## Searching films with (001) faces that contain oxygen for a given ionisation energy

Which of 17 films with (001) faces that contain oxygen has an ionisation energy of 8.27 eV, within 0.20 eV? The ionisation energy is calculated with PBE in CP2K 2026.2, one candidate at a time. We begin from earlier calculations, which give the following mean nearest-neighbour distance for the candidates.

```
candidate      crystal structure                     film  mean nearest-neighbour distance (Å)
SrSnO3(001)                 Pnma                    8.7 Å                                 2.16
SiO2(001)                      –    9 Å, O at the surface                                 1.60
Si5S2O8(001)                   –    9 Å, S at the surface                                 1.67
CaMoO4(001)               I4_1/a                   11.6 Å                                 1.90
HfSnO4(001)                 P2/c                    7.9 Å                                 2.06
ScAlO3(001)                 Pnma                    9.9 Å                                 1.93
Mg2CdO3(001)                   –   7 Å, Mg at the surface                                 2.24
SrO(001)               rock salt                   15.6 Å                                 2.56
GeSnO4(001)               P2_1/c                   10.2 Å                                 1.89
HfO2(001)                 rutile                    4.8 Å                                 1.98
CaO(001)                       –  14 Å, Ca at the surface                                 2.39
ZnO(001)               rock salt                   12.8 Å                                 2.16
ZrSiO4(001)               I4_1/a                   10.6 Å                                 1.75
CaWO4(001)                I4_1/a                   11.5 Å                                 1.90
Al2Ge2O7(001)               C2/c                   13.7 Å                                 1.76
GeO2(001)               P4_2/mnm                    8.7 Å                                 1.85
TiGe2O6(001)                  C2                   17.6 Å                                 1.77
```

In films with (001) faces that contain oxygen, as earlier results show, the ionisation energy is mostly lower where the mean nearest-neighbour distance is larger. This points to which candidate to take.

The first candidate is ZrSiO4(001), with an ionisation energy of 7.52 eV. Since the value is too low, we choose SiO2(001), whose mean nearest-neighbour distance is smaller, at 1.60 Å. Its result is 8.20 eV. The result for SiO2(001), 8.20 eV, lies within the allowed range around 8.27 eV. The search took two runs.